Target: a lattice parameter a of 4.1145 Å within 0.0500 Å, among 9 crystals of space group Pmm2 that contain tin. Each candidate was calculated individually with SCAN using VASP. The mean atomic mass of each candidate, known beforehand, is listed below.

| candidate | mean atomic mass (u) |
|---|---|
| HgSnTeSe | 131.47 |
| Si2Ge3SnPbC | 76.50 |
| InAg5Sn2 | 111.45 |
| GeSn2C | 80.52 |
| Si2Ge3Sn2C | 65.44 |
| Si3Ge2SnC2 | 46.53 |
| GeSn2Pb | 129.31 |
| SiGeSn2 | 84.53 |
| SnPbBi2O6 | 83.99 |

Earlier results for crystals of space group Pmm2 that contain tin show that those with a higher mean atomic mass mostly have a larger lattice parameter a. This trend guided the choice of candidates.

Starting with SiGeSn2, the lattice parameter a comes out as 4.2322 Å.

Too high. Moving to a lower mean atomic mass, the next candidate is GeSn2C (80.52 u), which yields 3.3503 Å.

Since the value falls short of the target, SnPbBi2O6 was taken next because of its higher mean atomic mass of 83.99 u. The result is 3.7436 Å.

The search ended without a match. From the results obtained and the selection rule, the target crystal is expected to have a mean atomic mass between 83.99 u and 84.53 u, but none of the untried candidates falls in this interval. The closest value was obtained for SiGeSn2, at 4.2322 Å.